Among 12 crystals of space group P6_3/mmc, one is sought whose maximum zone-centre phonon frequency without LO shift equals 280 cm⁻¹ within 20 cm⁻¹. The candidates are calculated one after the other with r2SCAN in VASP 6.6.1. The table below lists the mean nearest-neighbour distance of each candidate, as obtained in earlier calculations.

\begin{tabular}{lr}
\hline
candidate & mean nearest-neighbour distance (Å) \\
\hline
CaAuAs & 2.776 \\
BaMnO3 & 2.095 \\
YAl3 & 2.820 \\
Ti3Al & 2.818 \\
TiSn & 2.721 \\
Nb2SbC & 2.399 \\
SrAuBi & 3.058 \\
Ir2Si & 2.512 \\
CaCuP & 2.560 \\
Nb2GeC & 2.337 \\
BaAgBi & 3.152 \\
Au & 2.890 \\
\hline
\end{tabular}

Among crystals of space group P6_3/mmc, the maximum zone-centre phonon frequency without LO shift has in earlier results mostly fallen as the mean nearest-neighbour distance rises, and the search is guided accordingly.

The first crystal calculated is Nb2SbC, with a result of 586 cm⁻¹.

To lower the result, the search moves to a larger mean nearest-neighbour distance: Au, with 2.890 Å, gives 135 cm⁻¹.

A straight line through the last two results puts the target at a mean nearest-neighbour distance of about 2.732 Å. Of the crystals left, TiSn comes nearest, with 2.721 Å. It gives 276 cm⁻¹.

This lies within the tolerance, and the crystal is accordingly the one sought.